Search over biaxial strain in the (10-10) plane for a set mean nearest-neighbour distance of ZnHgSeS (P3m1)

The mean nearest-neighbour distance of ZnHgSeS (P3m1) should come to 2.373 Å (tolerance 0.002 Å). The biaxial strain in the (10-10) plane is varied, and each setting is calculated with PBEsol in GPAW 26.7.0. Calculations are limited to -4.5, -3, -1.5 and 0 %.

At 0 % the result is 2.408 Å. So far the value is too high. Known from physics: stretching a crystal usually moves its atoms apart. Next run uses -3 % and gives 2.383 Å. Drawing a straight line through the two latest results points to roughly -4.2 %. At -4.5 %, the nearest setting, the value is 2.373 Å. That is within the tolerance of the target, so the search stops here.